**Finding the biaxial strain in the (001) plane that gives Ti5Mo2C3N4 (Cm) a chosen volume per atom**

Which biaxial strain in the (001) plane gives Ti5Mo2C3N4 (Cm) a volume per atom of 9.716 Å³, within 0.040 Å³? We answer this with PBEsol calculations in Quantum ESPRESSO 7.5. We treat the settings as a discrete list: -3, -1.5, 0, +1.5 and +3 %. A run at any value outside this list is not possible.

The first run, at 0 %, gives 9.648 Å³. The last value is too low, and stretching a crystal usually gives it more volume. So we step to +1.5 %, where the calculation returns 9.840 Å³. The search ends without a match. Between the neighbouring settings 0 % and +1.5 % the result crosses 9.716 Å³, yet both miss the tolerance. 0 % gives the nearest value, 9.648 Å³, and the crossing lies at about +0.5 % by linear interpolation.